### Crystals of space group P-1 that contain oxygen screened by shear modulus

We seek, among 11 crystals of space group P-1 that contain oxygen, one whose shear modulus is 41 GPa within 5 GPa, calculating the shear modulus of one candidate at a time with MACE-MPA-0 in MACE 0.3.16.

The table lists the formation energy of each candidate as obtained in earlier calculations.

```
candidate  formation energy (eV/atom)
HfSi2GeO8                      -2.679
TiSi2GeO8                      -2.597
HfSiSn2O8                      -2.361
LiZnP2HO7                      -2.141
TiSiSn2O8                      -2.335
KBaNaSnO4                      -1.888
ZnAgP2HO7                      -1.856
HfTiSn2O8                      -2.596
Li4SnO4                        -1.940
LaB2BrO4                       -2.826
ZrSi2GeO8                      -2.606
```

The choice is guided by earlier results for crystals of space group P-1 that contain oxygen, in which those with a higher formation energy mostly have a lower shear modulus. First, TiSi2GeO8. Result: 157 GPa. The result exceeds the target. Next: ZnAgP2HO7, whose formation energy is higher (-1.856 eV/atom). Result: 20 GPa. The last two results, joined by a straight line, place the target near a formation energy of -1.970 eV/atom. Li4SnO4, with -1.940 eV/atom, comes nearest and gives 40 GPa. This crystal is the one sought, and the search ends.